# Finding the biaxial strain in the (0001) plane that gives Na2LiBr2Cl (P3m1) a target density

This workflow looks for the biaxial strain in the (0001) plane that brings the density of Na2LiBr2Cl (P3m1) to 2.952 g/cm³, with a tolerance of 0.006 g/cm³. The calculations use PBE in Quantum ESPRESSO. No run can be made at settings other than -3, -2, -1 and 0 %.

A first run is made at -3 %. It gives 2.992 g/cm³. So far the value is too high. It is known that stretching a crystal usually lowers its density, and this points to -2 % as the next setting. The run there returns 2.951 g/cm³. The search is complete after two runs, because this value is within the tolerance. From an interpolation between the calculated runs, the value of exactly 2.952 g/cm³ corresponds to about -2.02 %.